**A crystal with a specified band gap from among crystals that contain nitrogen**

To find a crystal among 10 crystals that contain nitrogen with a band gap of 0.41 eV (within 0.04 eV), candidates were calculated one after another at the PBE level using FLEUR MaX-R8.1. The table below gives the known mean atomic mass for all candidates.

| candidate | structure | mean atomic mass (u) |
|---|---|---|
| MgZrN2 | R-3m | 36 |
| Y6AlGaN8 | C2/m | 46 |
| YAlN2 | R-3m | 36 |
| Ti2Ta3WN6 | P3 | 76 |
| Sc3In2N5 | C2/m | 43 |
| Co4N | Pm-3m | 50 |
| InBi2N3 | I4/mmm | 96 |
| AlIn3N4 | C2/m | 53 |
| ZrNbN2 | R-3m | 53 |
| NbAlN | P4/nmm | 45 |

In earlier results for crystals that contain nitrogen, crystals with a higher mean atomic mass mostly had a smaller band gap, which guides the selection here.

For the first candidate, MgZrN2, the calculation gives 1.07 eV. As the result is too high, AlIn3N4 was taken next because of its higher mean atomic mass, 53 u, and it gives 0.39 eV. The search therefore ends with this crystal, which is the one that was sought.